## Finding the strain along [100] under uniaxial stress that gives K2BiSbF12 (Cmmm) a wanted band gap

This entry determines, by r2SCAN calculations in VASP, the strain along [100] under uniaxial stress at which K2BiSbF12 (Cmmm) attains a band gap of 3.80 eV within 0.01 eV. The structures used here had been relaxed beforehand with PBEsol, not with the method of the calculations themselves. For this question I am restricted to runs at -1.5, 0, +1.5 and +3 %.

I start at −1.5 % and obtain 3.65 eV. I began at an extreme setting, and the value came out too low. That leaves the settings on a single side, and of these I take +1.5 % next. The result is 3.78 eV. The last step went the right way but not far enough, so I go on to +3 %. It gives 3.80 eV. With this value inside the tolerance, the search is complete after three runs.

The table below gathers every run from this entry, in the order I carried them out.

| strain (%) | band gap (eV) |
|---|---|
| −1.5 | 3.65 |
| 1.5 | 3.78 |
| 3 | 3.80 |